The task is to find, among 17 tantalum vacancies, a crystal whose defect formation energy is 2.81 eV within 0.20 eV. Each candidate is calculated in turn with MACE-MPA-0, using MACE 0.3.16. From earlier calculations, the candidates have the following outward shifts of the neighbours:

```
candidate   crystal structure                                                                 defect  mean outward shift of neighbours (Å)
ZrTa4C5                  I4/m                                           Ta vacancy, cell of 29 atoms                                 0.086
Ti4TaC4                  I4/m                                           Ta vacancy, cell of 35 atoms                                 0.048
TaC                 rock salt                                           Ta vacancy, cell of 31 atoms                                 0.035
TaWMoN3                Pmn2_1                                           Ta vacancy, cell of 23 atoms                                -0.018
Ta2NbN3                   R32                                           Ta vacancy, cell of 23 atoms                                 0.085
TaV2              cubic Laves                                           Ta vacancy, cell of 23 atoms                                 0.027
TaNbP2                   Imm2                                           Ta vacancy, cell of 35 atoms                                -0.059
TaFeSb                  I-4m2  Ta vacancy, −0.5% biaxial strain in the (001) plane, cell of 23 atoms                                 0.090
TiTa4Al18W               Cmmm                             Ta vacancy (site 2 of 2), cell of 47 atoms                                -0.040
TaHgO3       cubic perovskite                                           Ta vacancy, cell of 39 atoms                                 0.076
Ba2ZrTaO6               Fm-3m                                           Ta vacancy, cell of 39 atoms                                 0.162
TaNbN2                  P-6m2                                           Ta vacancy, cell of 35 atoms                                 0.067
TaMoN2                  P-3m1                                           Ta vacancy, cell of 35 atoms                                -0.016
ZrTaC2                   R-3m                                           Ta vacancy, cell of 27 atoms                                 0.114
TiTaSi4                  Amm2                                           Ta vacancy, cell of 29 atoms                                -0.114
HfTaC2                   R-3m                                           Ta vacancy, cell of 27 atoms                                 0.100
Ta2NbWC4                 P3m1                             Ta vacancy (site 1 of 2), cell of 31 atoms                                 0.072
```

For tantalum vacancies, earlier results link outward shift of the neighbours and defect formation energy: where the outward shift of the neighbours is larger, the defect formation energy is mostly higher. This trend guides the choice. First comes the Ta vacancy in TiTaSi4, whose defect formation energy is 2.30 eV. The result is too low. With a larger outward shift of the neighbours of -0.059 Å, the Ta vacancy in TaNbP2 is next and gives 2.82 eV. The match is within the tolerance, so the search over crystals is complete.